The aim is to find a crystal among 12 sheets that contain silicon whose electron affinity is 4.518 eV, accurate to 0.050 eV. Candidates are run one at a time with PBE+D3(BJ) in VASP 6.6.1.

From previous calculations, the band gap of each candidate is as follows.

```
candidate           form  band gap (eV)
Hg6Si2O7    single layer           2.06
SiGe5P6         2 layers           0.80
CrSiTe3         2 layers           0.39
SiP         single layer           1.86
Si3As2O9    single layer           5.30
SiS2        single layer           1.71
MgAu2SiS4   single layer           1.88
SiP2            3 layers           0.87
SiGeP2      single layer           1.70
Cr2SiGeTe6      4 layers           0.26
SiGe2P3     single layer           1.74
V2MoSiO10   single layer           1.94
```

In earlier work on sheets that contain silicon, the electron affinity has generally been smaller where the band gap is larger, so we pick candidates with that in mind.

The search begins with SiGeP2, giving 3.962 eV.

The result is too low. Choosing a smaller band gap, we take SiP2, whose band gap is 0.87 eV, and get 4.239 eV.

The value falls short of the target, which points to a smaller band gap. The next candidate is CrSiTe3, with 0.39 eV, giving 4.490 eV.

That matches the target of 4.518 eV, and the search stops after three runs.